Selecting from crystals that contain tellurium by minimum direct gap

The aim is to find which of 9 crystals that contain tellurium has a minimum direct gap of 0.394 eV, within 0.080 eV. The minimum direct gap is calculated for one candidate at a time with SCAN in VASP. The crystal structures were relaxed with r2SCAN+D3(BJ) before these calculations. The following table gives the known mean atomic mass of each candidate.

```json
[
  {"candidate": "BiSb3Te2Se4", "structure": "Pm", "mean atomic mass (u)": 114.53},
  {"candidate": "GaTlTeSe", "structure": "R3m", "mean atomic mass (u)": 120.17},
  {"candidate": "CdMoTeO6", "structure": "P-42_1m", "mean atomic mass (u)": 47.99},
  {"candidate": "TeH2O4", "structure": "P2_12_12_1", "mean atomic mass (u)": 27.66},
  {"candidate": "Al8Te2Se3S3", "structure": "Cm", "mean atomic mass (u)": 50.26},
  {"candidate": "HgPbTe2", "structure": "R3m", "mean atomic mass (u)": 165.75},
  {"candidate": "Bi3SbTe6", "structure": "Pm", "mean atomic mass (u)": 151.43},
  {"candidate": "In2TeSe", "structure": "P3m1", "mean atomic mass (u)": 109.05},
  {"candidate": "Bi2Sb2Te5S", "structure": "Cm", "mean atomic mass (u)": 133.15}
]
```

The candidates are crystals that contain tellurium. For such crystals that contain tellurium, earlier results link a higher mean atomic mass with a smaller minimum direct gap in most cases. The choice relies on this link. Al8Te2Se3S3 is calculated first and gives 1.524 eV. Since the value is above the target, a crystal with a higher mean atomic mass is chosen next. This is In2TeSe (109.05 u), which gives 0.432 eV. The value falls inside the tolerance. This is the crystal the search was for.